The aim was to identify which of 12 crystals that contain arsenic had a volume per atom of 23.70 Å³ within 0.50 Å³. Candidates were calculated one after the other with PBE in the unnamed plane-wave code.

For all candidates, the mean atomic mass was available beforehand and is listed below.

\begin{tabular}{lrr}
\hline
candidate & structure & mean atomic mass (u) \\
\hline
Sn2As2Te & P6/mmm & 103.0 \\
Ga5Sb2As3 & I-4m2 & 81.7 \\
Al5As & P4/mmm & 35.0 \\
Ga3AsN2 & P3m1 & 52.0 \\
EuFe4As12 & Im-3 & 75.0 \\
InAs & P6\_222 & 94.9 \\
Ga3As2P & I-4m2 & 65.0 \\
ZrAs3 & Cu3Au type & 79.0 \\
BAs & P4\_2/mnm & 42.9 \\
AlAs & rock salt & 51.0 \\
GaB3As4 & P3m1 & 50.2 \\
Sn3As & Cu3Au type & 107.8 \\
\hline
\end{tabular}

Previous results on crystals that contain arsenic showed the mean atomic mass and the volume per atom mostly rising together, those with a higher mean atomic mass having a larger volume per atom. This guided the search.

First, 17.22 Å³ was obtained for EuFe4As12.

As the result was too low, Sn2As2Te followed, with a higher mean atomic mass of 103.0 u. It gave 29.24 Å³.

The last two results, joined by a straight line, pointed to a mean atomic mass of about 90.1 u. Among those left, InAs was closest at 94.9 u, and it gave 26.55 Å³.

A linear estimate from the last two results indicated a mean atomic mass of about 86.3 u. The nearest remaining candidate, Ga5Sb2As3 (81.7 u), yielded 26.14 Å³.

Since the value exceeded the target, the next candidate was chosen with a lower mean atomic mass. The calculation for ZrAs3 (79.0 u) yielded 19.28 Å³.

The search terminated after five runs without identifying the wanted crystal. Its mean atomic mass was constrained by the results and the guiding rule to lie between 79.0 u and 81.7 u, yet the untried candidates all lay outside this range. The result closest to it was 26.14 Å³, obtained for Ga5Sb2As3.